Finding the pressure that gives SrRuO3 (cubic perovskite) a set volume per atom

Find, with PBEsol in VASP, the pressure that gives SrRuO3 (cubic perovskite) a volume per atom of 11.54 Å³ within 0.03 Å³. The calculations can be run at 0, 2.5, 5, 7.5 and 10 GPa and at no other setting.

The run at 2.5 GPa comes out at 11.81 Å³.

Because pressure lowers the volume per atom, a value that is too high calls for 7.5 GPa. Result: 11.54 Å³. The result is close enough to 11.54 Å³, so the search is complete after two runs.